Search over biaxial strain in the (100) plane for a target band gap of Si3Ge3N8 (Pm)

Runs with PBEsol in Quantum ESPRESSO were carried out on Si3Ge3N8 (Pm) to find the biaxial strain in the (100) plane that gives a band gap of 3.34 eV, within 0.01 eV. Runs are possible at -0.75, 0, +0.75 and +1.5 % and at no other settings.

A first run was made at 0 %, giving 3.26 eV.

As the value is too low and the direction could not yet be judged, a second run was carried out at +0.75 %. A value of 3.16 eV was obtained.

A linear estimate from the last two runs places the target near -0.60 %. The closest available setting is -0.75 %, where 3.34 eV was obtained.

The result lies within the tolerance of the target, and no further runs are made. In total, three runs were required.

All runs described above are listed below in the order in which they were carried out.

<table>
<tr><th>strain (%)</th><th>band gap (eV)</th></tr>
<tr><td>0</td><td>3.26</td></tr>
<tr><td>0.75</td><td>3.16</td></tr>
<tr><td>-0.75</td><td>3.34</td></tr>
</table>